Finding the biaxial strain in the (001) plane at which TiN (rock salt) reaches a target mean nearest-neighbour distance

The mean nearest-neighbour distance of TiN (rock salt) is to be brought to 2.100 Å, within 0.002 Å, by choosing the biaxial strain in the (001) plane. The calculations use Quantum ESPRESSO with PBE. Calculations can be done at 0, +1.2, +2.4 and +3.6 % and at no other setting.

Starting at +1.2 %, the result is 2.112 Å. The value is too high. Since a single run does not show the direction, a second one follows at 0 % and gives 2.124 Å. A straight line through the two latest results crosses the target near +2.4 %. The closest available setting is +2.4 %, and it yields 2.100 Å. With this value the target of 2.100 Å is met, and no further run is needed.